The search covers 9 crystals that contain gallium, looking for a band gap of 2.3 eV within 0.1 eV. I calculated the band gap for one candidate at a time, with PBEsol in the unnamed code. For each candidate, the mean atomic mass is already known, as listed below.

| candidate | structure | mean atomic mass (u) |
|---|---|---|
| Zn2GaInO5 | P6_3/mmc | 43.9 |
| GaSb | rock salt | 95.7 |
| YGa2 | AlB2 type | 76.1 |
| MnGaGe | P4/nmm | 65.8 |
| Ga3AlN4 | P-43m | 36.5 |
| GaAs | wurtzite | 72.3 |
| Ga2O3 | R-3c | 37.5 |
| GaGeTe | R-3m | 90.0 |
| Ga3InN | Pm-3m | 67.6 |

For crystals that contain gallium, earlier results suggest a trend: the mean atomic mass and the band gap tend to move in opposite directions, so those with a higher mean atomic mass mostly have a smaller band gap. This guides which one to pick.

The search begins with GaGeTe. Its band gap is 0.1 eV. Since the value falls short, the next candidate is Zn2GaInO5, whose mean atomic mass of 43.9 u is lower. The result is 1.2 eV. Too low, so the next choice is a crystal whose mean atomic mass is lower. That is Ga3AlN4, at 36.5 u, and it comes out at 2.3 eV. This crystal is the answer, since its result is within the tolerance of the target.